Screening crystals that contain oxygen by elastic constant C13

We look for an elastic constant C13 of 119 GPa, to within 4 GPa, among 12 crystals that contain oxygen, calculating the candidates one by one with PET-OMat-S in UPET.

From earlier calculations, the volume per atom of each candidate is already known, and the table below lists these values.

| candidate | structure | volume per atom (Å³) |
|---|---|---|
| K2TiMoO6 | P4/mmm | 12.4 |
| Fe2Ni3O5 | R-3m | 9.9 |
| LuScMn2O6 | P-3m1 | 11.9 |
| Ti2MnPbO6 | R3 | 12.1 |
| BaCaMo2O8 | I-4 | 15.5 |
| Ga3In3WO12 | R3 | 11.8 |
| NbVO4 | P-42_1m | 11.6 |
| Al2MoO6 | P-31m | 9.5 |
| VIn3O6 | R3 | 12.6 |
| LiCoSeO | R3m | 12.6 |
| ReWO6 | P4/mmm | 14.0 |
| Sr2ZnOsO6 | P4/mmm | 13.1 |

Earlier results for crystals that contain oxygen show that those with a larger volume per atom mostly have a lower elastic constant C13, and we use this to guide the choice. The first candidate is Al2MoO6, and its elastic constant C13 comes out as 140 GPa. The value is too high. Fe2Ni3O5 has a larger volume per atom, namely 9.9 Å³, so it comes next, giving 121 GPa. With this result inside the tolerance, the search has found its crystal after two runs.